The task is to find the strain along [11-20] under uniaxial stress at which ScGaIn2O6 (R3) has a volume per atom of 12.031 Å³, within 0.004 Å³. I use PBE in VASP for the calculations. Keep in mind that the calculations cover just -2.4, -1.6, -0.8 and 0 %. Values in between were not computed.

My first run, at -2.4 %, gives 11.973 Å³. The value so far is too low. Since stretching a crystal usually gives it more volume, I know which side to search on, and I try -1.6 % next. It gives 12.001 Å³. Drawing a straight line through the last two results, I expect the target near -0.74 %. I run the closest available setting, -0.8 %, and get 12.030 Å³. This is within the tolerance of the target, so I stop here after three runs.